Finding the pressure at which Mg2Sn (antifluorite) reaches a wanted mean nearest-neighbour distance

We look for the pressure at which Mg2Sn (antifluorite) has a mean nearest-neighbour distance of 2.8292 Å (to within 0.0060 Å), using PBEsol in Quantum ESPRESSO 7.5. Runs can be performed at 0, 2, 4, 6 and 8 GPa, but not at any intermediate setting.

A first run at 2 GPa gives 2.8819 Å. The value we have is too high, and pressure usually brings the atoms closer together. This places the next run at 6 GPa, which returns 2.8176 Å. The results at 2 GPa and 6 GPa bracket the target. At 4 GPa, between the two, we obtain 2.8470 Å. Between the neighbouring settings 4 GPa and 6 GPa the result passes through 2.8292 Å, yet neither run falls within the tolerance. Of the two, 6 GPa is closer, giving 2.8176 Å. Interpolating linearly, we expect the target at roughly 5.2 GPa.

The table below lists all runs described above, in the order in which they were made.

```
pressure (GPa)  mean nearest-neighbour distance (Å)
2                                            2.8819
6                                            2.8176
4                                            2.8470
```